At which share of Ge replaced by Si does the mean nearest-neighbour distance of Ge (diamond) come to 2.482 Å, within 0.006 Å? Calculations with AM05 in SIESTA are used to answer this. Only the following settings can be computed: 0, 25, 50, 87.5 and 100 %.

The first run, at 25 %, gives 2.439 Å. A second run at 0 % is needed to establish the direction, since the first value is too low. It gives 2.484 Å. With this result the target of 2.482 Å is met within the tolerance, after two runs in total.